## Finding a crystal with the wanted ionisation energy among films with (11-20) faces

The question: which of 11 films with (11-20) faces has an ionisation energy of 5.0 eV, within 0.1 eV? We calculate the ionisation energy with r2SCAN in VASP, one candidate at a time.

We start from known values. Earlier calculations give the following band gaps:

```
candidate	crystal structure	film	band gap (eV)
Sc3AlN4(11-20)	R-3m	7.8 Å	0.568
GaHgSbTe(11-20)	R3m	8.9 Å	0.970
RbAsF6(11-20)	R-3	7.6 Å	6.620
Al2O3(11-20)	R3m	7.5 Å	3.972
AlSb(11-20)	wurtzite	10.9 Å	1.441
Zr2HfS6(11-20)	P-3m1	9.4 Å	0.530
MgCdSe2(11-20)	R3m	4.3 Å	2.928
BaNa2S2(11-20)	P-3m1	13.6 Å	3.024
Ge5C(11-20)	P3m1	7.5 Å	0.164
CaCd2P2(11-20)	P-3m1	6.5 Å	0.788
LaAlO3(11-20)	R-3c	8.0 Å	4.321
```

For films with (11-20) faces, earlier results suggest a simple rule: a larger band gap mostly means a higher ionisation energy. We follow it here.

Starting with AlSb(11-20), we get 5.2 eV. Since the result is above the target, we pick GaHgSbTe(11-20), with a smaller band gap of 0.970 eV. Result: 5.0 eV. This crystal meets the target, and we stop after two runs.